For Co (fcc), the thickness of a film with (111) faces required for a net spin moment per atom of 1.75 μB within 0.01 μB is located by successive PBEsol runs in Quantum ESPRESSO. Calculations are available only at the following settings: 6, 8, 10 and 12 Å.

The first run, at 8 Å, gives 1.68 μB.

The result is below the target. A single run does not indicate the direction, so 12 Å is tested next, giving 1.66 μB.

The change was in the wrong direction. Reversing to 6 Å gives 1.74 μB.

With this result inside the tolerance, the search concludes after three runs.